For ScInSe3 (I-4m2) I look for the biaxial strain in the (001) plane that brings the volume per atom to 26.403 Å³ within 0.100 Å³. The runs are PBEsol calculations done in VASP 6.6.1. Calculations can be done at -3, -1.5, 0, +1.5 and +3 % and at no other settings.

A first calculation at 0 % yields 25.807 Å³. Because stretching a crystal usually gives it more volume, a value that is too low tells me which side to search. I choose +3 % and obtain 26.982 Å³. On a straight line through the last two runs the target lies at about +1.5 %, so I go to +1.5 %, the nearest setting on offer. It gives 26.386 Å³. This result lies close enough to 26.403 Å³, and the search ends after three runs.